For ZnHg2Pd (Pmm2), the goal is a volume per atom of 17.197 Å³, with a tolerance of 0.020 Å³. The setting to vary is the biaxial strain in the (001) plane, and each run is a PBEsol calculation in GPAW 26.7.0. The available runs cover -3, -1.5, 0, +1.5 and +3 % and nothing in between.

A first run at 0 % returns 17.485 Å³. The value so far is too high. Since stretching a crystal usually gives it more volume, the next setting to try is -1.5 %, which gives 17.337 Å³. Drawing a straight line through the last two points puts the target near -2.9 %. The closest setting we can use is -3 %, and it yields 17.200 Å³. With the target reached within the tolerance, no further runs are needed. In total the search took three runs.